## A target Debye temperature among crystals of space group Pm

Calculations with MACE-MPA-0 in MACE 0.3.16 are used, one candidate at a time, to find which of 9 crystals of space group Pm has a Debye temperature of 388.9 K to within 6.0 K.

For each candidate, the volume per atom is already known from earlier calculations and is given in the following table.

| candidate | volume per atom (Å³) |
|---|---|
| Ta3Nb3CN5 | 11.6 |
| SiGeSn4N8 | 15.1 |
| Ga2B2Sb3As | 22.3 |
| Mg2ZnCdS4 | 23.1 |
| Co2Cu3Ag | 12.7 |
| Ba2Sc4ZrNbO12 | 13.0 |
| Ga2In2Sb3As | 31.5 |
| Al2Ni2Cu3Ag3 | 14.3 |
| ZrTi2PtSi4 | 15.4 |

For crystals of space group Pm, earlier results indicate that a larger volume per atom usually comes with a lower Debye temperature. The search uses this as a guide. First, Ga2B2Sb3As is calculated, giving a Debye temperature of 288.5 K. Too low a result points to a smaller volume per atom, and Al2Ni2Cu3Ag3, at 14.3 Å³, is calculated next, yielding 299.7 K. Next comes Co2Cu3Ag, chosen for its smaller volume per atom of 12.7 Å³ because the last result was too low, and it yields 334.4 K. To bring the value up, the next candidate is Ta3Nb3CN5, whose volume per atom is smaller at 11.6 Å³. The result is 440.0 K. After four runs, the search ends without a match. Going by the results so far and the rule that guided the search, the wanted crystal should have a volume per atom between 11.6 Å³ and 12.7 Å³, yet none of the untried candidates falls in that range. The closest result was that of Ta3Nb3CN5, with 440.0 K.